Which of 10 point defects in crystals that contain molybdenum has a defect formation energy of -0.7 eV within 0.1 eV? To answer this, the defect formation energy was calculated candidate by candidate using PET-MAD-S 1.6+D3(BJ) in UPET. Earlier calculations give the following values of the outward shift of the neighbours for the candidates.

```
candidate   crystal structure                                                                         defect  mean outward shift of neighbours (Å)
WMo3Se6S2                P3m1                                     Se vacancy (site 4 of 6), cell of 35 atoms                                   0.1
MoSeS                   P-6m2                                             Se-on-S antisite, cell of 24 atoms                                   0.0
Mo4TeSe4S3                 Cm                              Te-on-Se antisite (site 4 of 4), cell of 24 atoms                                   0.1
WMo3Se2S6                Pmm2                      S-on-Mo antisite (next to 2 S and 4 Se), cell of 24 atoms                                   0.1
WMoP2Cl2                 P3m1  Mo-on-W antisite, +2.25% biaxial strain in the (0001) plane, cell of 24 atoms                                   0.0
Mo4Te3SeS4                 Pm                              Se-on-Te antisite (site 3 of 3), cell of 24 atoms                                  -0.1
Mo2SeS3                  P3m1                                      S vacancy (site 2 of 3), cell of 23 atoms                                   0.1
W3MoSe7S                 P3m1                               S-on-Se antisite (site 7 of 7), cell of 36 atoms                                  -0.1
Mo4Se3S5                   Pm                               Se-on-S antisite (site 1 of 5), cell of 24 atoms                                   0.0
Mo2Se3S                  P3m1                               S-on-Se antisite (site 1 of 3), cell of 24 atoms                                   0.0
```

Within point defects in crystals that contain molybdenum, earlier results link a larger outward shift of the neighbours to a higher defect formation energy in most cases. The candidates were chosen on this basis. Starting with the S-on-Se antisite in Mo2Se3S, the defect formation energy comes out as -0.5 eV. This is above the target, so a crystal with a smaller outward shift of the neighbours was chosen next: the Se-on-Te antisite in Mo4Te3SeS4, whose outward shift of the neighbours is -0.1 Å. It gives -0.7 eV. The result matches the target of -0.7 eV within the tolerance, so this is the crystal sought.